We look for the biaxial strain in the (0001) plane that brings the minimum direct gap of MgSiN2 (P3m1) to 1.41 eV, allowing a deviation of 0.01 eV. Each run uses PBE in Quantum ESPRESSO 7.5. Calculations can only be carried out at the following settings: 0, +0.5, +1 and +1.5 %.

We start at 0 %. The result is 1.51 eV. Next comes +0.5 %, which gives 1.46 eV. It is chosen because the first run, made at the extreme setting, gave a value that was too high, so only settings on the opposite side are left to try.

A straight line through the last two runs reaches the target at about +1.00 %. The nearest available setting is +1 %, which gives 1.41 eV. No more runs are needed, since this result is within the tolerance of the target.